Which shear strain between [1-100] and [11-20] brings the mean nearest-neighbour distance of HfS2 (CdI2 type) to 2.539 Å within 0.001 Å? rev-vdW-DF2 runs in Quantum ESPRESSO decide it. Runs are possible only at 0, +1.2, +2.4 and +3.6 %.

Beginning at 0 %: 2.549 Å. Too high at the first run, which used the outermost setting. The next run therefore uses +1.2 % and gives 2.544 Å. By a linear estimate the target lies at about +2.4 %. Next run at +2.4 %, the nearest setting: 2.539 Å. This is within tolerance, and the search ends after three runs.